## Screening point defects in crystals that contain hafnium for a target defect formation energy

One of 12 point defects in crystals that contain hafnium is wanted whose defect formation energy is 3.41 eV within 0.20 eV. The defect formation energy comes from PET-OMat-S runs in UPET, one crystal per run. Previous calculations provide the outward shift of the neighbours for each candidate, shown in the table.

| candidate | crystal structure | defect | mean outward shift of neighbours (Å) |
|---|---|---|---|
| Hf2Mo2C3 | R3m | Mo vacancy (6-fold site), cell of 27 atoms | 0.044 |
| ZrHf2TiO8 | P-42m | Ti-on-Hf antisite, cell of 24 atoms | -0.006 |
| HfTi2N3 | P-3m1 | Hf vacancy, cell of 23 atoms | 0.073 |
| HfV2Si | Heusler | V vacancy, cell of 31 atoms | -0.081 |
| HfSiSe | Pmmn | Se-on-Hf antisite, −1% biaxial strain in the (100) plane, cell of 24 atoms | 0.077 |
| Zr3HfN4 | I4/mmm | Zr-on-Hf antisite, cell of 32 atoms | 0.041 |
| Hf2SiSnO8 | I-4m2 | Sn-on-Hf antisite (8-fold site), cell of 24 atoms | 0.017 |
| Zr2HfS6 | P-3m1 | S vacancy (next to 1 Hf, 3 S and 3 Zr), cell of 35 atoms | -0.176 |
| HfSiC2 | P3m1 | Si vacancy (site 2 of 3), cell of 35 atoms | 0.403 |
| HfTaNbC3 | Imm2 | Nb vacancy, cell of 29 atoms | 0.056 |
| ZrHfCO | R3m | Zr-on-Hf antisite, cell of 28 atoms | 0.050 |
| Hf2Ta3C5 | C2/m | Ta vacancy (site 2 of 2), cell of 29 atoms | 0.071 |

In earlier results for point defects in crystals that contain hafnium, outward shifts of the neighbours and defect formation energies mostly rise together: a larger outward shift of the neighbours, a higher defect formation energy. The selection follows this trend. Starting with the V vacancy in HfV2Si, the defect formation energy comes out at 0.33 eV. The value falls short of the target, so the next candidate has a larger outward shift of the neighbours. The Hf vacancy in HfTi2N3, at 0.073 Å, gives 2.63 eV. The linear estimate is an outward shift of the neighbours of about 0.125 Å. Of the remaining candidates, the Se-on-Hf antisite in HfSiSe comes closest with 0.077 Å, and it gives 4.14 eV. No crystal was found. Judging by the results and the search rule, the outward shift of the neighbours should lie between 0.073 Å and 0.077 Å, yet every remaining candidate falls outside this interval. Closest was the Se-on-Hf antisite in HfSiSe, with 4.14 eV.